Which of 9 crystals that contain ruthenium has a density of 7.03 g/cm³, within 0.30 g/cm³? We calculate the density one candidate at a time with TPSS in VASP 6.6.1.

For every candidate, the mean atomic mass is already known and listed here.

| candidate | structure | mean atomic mass (u) |
|---|---|---|
| TaRu | CsCl type | 141.0 |
| Al2NiRu | I4/mmm | 53.4 |
| SrRuO3 | cubic perovskite | 47.3 |
| TaRuPb2O6 | P4/mmm | 79.2 |
| IrRu | CsCl type | 146.6 |
| NiRu5 | P-6m2 | 94.0 |
| CaRu2As2 | I4/mmm | 78.4 |
| Ti3RuOs2 | P-3m1 | 104.2 |
| AlGaRu2 | Heusler | 74.7 |

For crystals that contain ruthenium, earlier results suggest a simple guide: a higher mean atomic mass usually comes with a higher density.

1. First up is IrRu. Its density is 16.67 g/cm³.
2. That is too high, so the next candidate should have a lower mean atomic mass: SrRuO3, with 47.3 u. It gives 6.31 g/cm³.
3. A straight line through the last two results puts the target at a mean atomic mass of about 54.2 u. Of the crystals left, Al2NiRu comes nearest, at 53.4 u, and gives 7.03 g/cm³.

This crystal is the one we were looking for, and the search stops here.